## Which of the crystals that contain fluorine has the wanted maximum zone-centre phonon frequency without LO shift?

The goal is a maximum zone-centre phonon frequency without LO shift of 380 cm⁻¹, within 10 cm⁻¹. There are 10 crystals that contain fluorine to choose from, and each is calculated with MACE-MPA-0 in MACE only when needed. Before starting, look at the mean nearest-neighbour distance of the candidates, which earlier calculations provide:

```
candidate                  mean nearest-neighbour distance (Å)
NiF2 (rutile)                                            2.017
BaGeF6 (R-3m)                                            1.962
KNiF3 (cubic perovskite)                                 2.203
CaClF (P4/nmm)                                           2.569
MnGa2FeF10 (C2/m)                                        1.924
RbK2Mn2F7 (I4/mmm)                                       2.305
CsPbF3 (cubic perovskite)                                2.658
BaF2 (fluorite)                                          2.729
MgPdF4 (Cmmm)                                            2.058
LiCrF4 (I4_1/amd)                                        1.879
```

Among crystals that contain fluorine, earlier results show that a larger mean nearest-neighbour distance mostly goes with a lower maximum zone-centre phonon frequency without LO shift. We use this to choose the next candidate. As a first candidate, NiF2 gives 469 cm⁻¹. That is too high, so the next candidate should have a larger mean nearest-neighbour distance: KNiF3, with 2.203 Å. It gives 397 cm⁻¹. The last two results, joined by a straight line, point to a mean nearest-neighbour distance of about 2.247 Å. Of those left, RbK2Mn2F7 with 2.305 Å is nearest. It yields 381 cm⁻¹. Since the result lies within the tolerance, the search is over and this crystal is the one sought.